Goal: find, among 14 crystals that contain germanium, one with a lattice thermal conductivity at 300 K of 24 W/(m K) (±2 W/(m K)). Each candidate is calculated in turn with PET-OMat-S in UPET.

Earlier calculations give the transverse speed of sound of each candidate:

```
candidate	transverse speed of sound (km/s)
ZnGeN2 (I-42d)	4.0
Si7Ge (P-4m2)	4.7
ZrGeO4 (Pmn2_1)	4.3
TiPdGe (half-Heusler)	2.8
MgGeO3 (R-3)	4.4
SiGe3 (P-4m2)	3.3
TiNiGe (half-Heusler)	3.4
Si3Ge5 (P-43m)	3.5
Si4Ge (C2/m)	4.4
MgGeN2 (I-42d)	4.3
SiGe2Pb3 (P3m1)	1.9
Hg2GeSnAs4 (I-4)	1.8
Ag2GeTe3 (Cmc2_1)	1.4
GeO2 (P3_221)	2.6
```

Among crystals that contain germanium, those with a higher transverse speed of sound have mostly had a higher lattice thermal conductivity at 300 K in earlier results. That guides which candidate to try.

First candidate MgGeN2, result 53 W/(m K). Too high. A lower transverse speed of sound should help, so TiPdGe (2.8 km/s) comes next and yields 23 W/(m K). This crystal fits, so the search stops.